For Sn2P2O7 (P2_1/c), we search for the biaxial strain in the (001) plane that gives a minimum direct gap of 3.27 eV within 0.01 eV. The runs use PBEsol in Quantum ESPRESSO. Calculations are available only at -1.5, -1, -0.5 and 0 %.

At 0 %, the result is 3.33 eV. The search began at an end of the available settings. That result exceeds the target. The next candidate is -1 %, on the only side left. It yields 3.27 eV. The result lies within the tolerance. The search ends after two runs.